# SrF2 (fluorite): the biaxial strain in the (110) plane that gives a chosen strain normal to the plane

Goal: the biaxial strain in the (110) plane at which the strain normal to the plane of SrF2 (fluorite) reaches 1.13 %, within 0.10 %. Calculations use PBEsol in VASP 6.6.1. The choice is limited to -1.6, -0.8, +0.8 and +1.6 %. Runs at other settings are not possible.

The first run is at -0.8 %. It gives 0.70 %. The value so far is too low. It is known that a crystal that is stretched in a plane usually gets thinner across it. So the next setting is -1.6 %. It gives 1.40 %. Result: no available setting fits. The target of 1.13 % falls between -1.6 % and -0.8 %. Neither result is within the tolerance. Best result: -1.6 %, with 1.40 %. A straight line between the two would hit the target near -1.29 %.